Target: transverse speed of sound of 2.383 km/s (tolerance 0.040 km/s). Candidates: 15 crystals of space group Cm that contain palladium. Method: PET-OMat-S, UPET 0.3.1, one candidate per run. Table: volume per atom per candidate, from earlier calculations.

| candidate | volume per atom (Å³) |
|---|---|
| Fe6CoNi2Pd2Pt | 12.594 |
| CrPd3Pt | 14.914 |
| NiPd2Pt2 | 14.601 |
| NiPdPt2Ir4Si8 | 14.519 |
| CoNi6PdSi4Ge4 | 13.196 |
| NbPdW2Si5 | 14.488 |
| NiPd2RuSi8 | 15.173 |
| Ni2PdPt2 | 13.762 |
| Fe3CoPd3 | 13.437 |
| Fe3CoNiPd | 12.154 |
| Fe2NiPdB2 | 9.798 |
| CoNi2PdSi8 | 13.800 |
| Co3Ni3Pd4 | 12.781 |
| Li2Pd7Pt7 | 15.004 |
| CrPdPt3 | 14.985 |

Earlier results for crystals of space group Cm that contain palladium show that those with a larger volume per atom mostly have a lower transverse speed of sound. This guides the choice of candidates.

Ni2PdPt2 is calculated first. Result: 2.144 km/s. The value is too low. Co3Ni3Pd4, whose volume per atom is smaller at 12.781 Å³, is calculated next and gives 2.365 km/s. This crystal is the one that was looked for.